A crystal with an ionisation energy of 3.41 eV, to within 0.10 eV, is to be found among 13 films that contain nitrogen. Each candidate is calculated in turn with LAK in VASP. The crystal structures had been relaxed with r2SCAN before these calculations. The band gap of each candidate, known from earlier calculations, is listed in the following table.

| candidate | crystal structure | film | band gap (eV) |
|---|---|---|---|
| B3P2N(100) | Imm2 | 6.0 Å | 1.46 |
| P3N5(100) | Imm2 | 3.9 Å | 0.17 |
| Sc3InN4(100) | I4/mmm | 4.5 Å | 1.66 |
| MgSiN2(010) | Pna2_1 | 16.2 Å | 3.60 |
| YN(001) | rock salt | 7.3 Å | 0.95 |
| GaAlN2(11-20) | R3m | 9.4 Å | 2.57 |
| Hf2N2O(001) | C2/c | 9.6 Å | 0.76 |
| NbN(110) | I4_1md | 7.1 Å | 0.22 |
| ScGaN2(11-20) | P3m1 | 8.4 Å | 2.15 |
| AlN(110) | rock salt | 15.7 Å | 1.75 |
| Li4HN(001) | I4_1/a | 9.8 Å | 0.96 |
| B4PN3(010) | Cm | 6.8 Å | 1.84 |
| NaNO2(010) | Imm2 | 5.4 Å | 2.99 |

A trend known from earlier results for films that contain nitrogen was used: a larger band gap mostly goes with a higher ionisation energy.

For the first candidate, AlN(110), a value of 4.72 eV is found. Since the value is too high, a candidate with a smaller band gap is chosen. YN(001) (0.95 eV) gives 3.40 eV. The target of 3.41 eV is matched within the tolerance by this crystal, and the search was closed after two runs.